The density of PbZrO3 (Amm2) as a function of biaxial strain in the (001) plane

The question here is which biaxial strain in the (001) plane gives PbZrO3 (Amm2) a density of 7.56 g/cm³, within 0.02 g/cm³, and we settled it with PBE calculations in Quantum ESPRESSO. Calculations are available only at -2.4, -1.2, 0, +1.2 and +2.4 %, so the answer is limited to these settings.

At 0 %, the starting point, the result is 7.67 g/cm³. Given that stretching a crystal usually lowers its density, a value that is too high points toward +1.2 %, and the run there gave 7.57 g/cm³. The result falls within the tolerance, so no further runs are needed. In total the search took two runs.